Find the biaxial strain in the (100) plane for which the density of Lu2AsPO8 (I-4m2) equals 6.668 g/cm³, within 0.020 g/cm³. The calculations use PBEsol and run in VASP. Only the following settings can be computed: -1.6, -0.8, 0, +0.8 and +1.6 %.

At 0 %, the first calculation gives 6.840 g/cm³.

We have a value that is too high. It is known that stretching a crystal usually lowers its density. This points to +1.6 % as the next setting. That run gives 6.681 g/cm³. The target of 6.668 g/cm³ is reached within the tolerance. The search ends after two runs.